### Selecting from crystals that contain boron by minimum direct gap

This search aims to identify, among 12 crystals that contain boron, one whose minimum direct gap equals 4.0 eV within 0.1 eV. The minimum direct gap of each candidate is computed individually with HSE03 in VASP. The underlying structures are those obtained from an earlier relaxation with PBEsol. For all candidates, the mean atomic mass is available beforehand, as listed below.

| candidate | mean atomic mass (u) |
|---|---|
| B2PN (R3m) | 17 |
| AlBAs2 (R3m) | 47 |
| Ga2BAs3 (P3m1) | 63 |
| B2PN (Pmc2_1) | 17 |
| Ca2VBO6 (R3) | 24 |
| VBe2BO6 (R3) | 18 |
| GaBAs2 (R3m) | 58 |
| Al2InBN4 (P3m1) | 29 |
| MgHfB2O6 (R-3) | 32 |
| GaB3SbN3 (R3m) | 33 |
| GaBP2 (P-4m2) | 36 |
| InBN2 (R3m) | 38 |

Earlier results show a trend for crystals that contain boron: those with a higher mean atomic mass mostly have a smaller minimum direct gap. Candidates are chosen with this in mind.

The search starts with VBe2BO6, for which the calculation gives 4.3 eV. Since the value exceeds the target, the next candidate should have a higher mean atomic mass. The calculation for Al2InBN4, whose mean atomic mass is 29 u, gives 2.0 eV. As the value is too low, a candidate with a lower mean atomic mass is selected, namely Ca2VBO6, with 24 u. Its result is 4.1 eV. This lies within the tolerance, and the crystal is accordingly the one being looked for.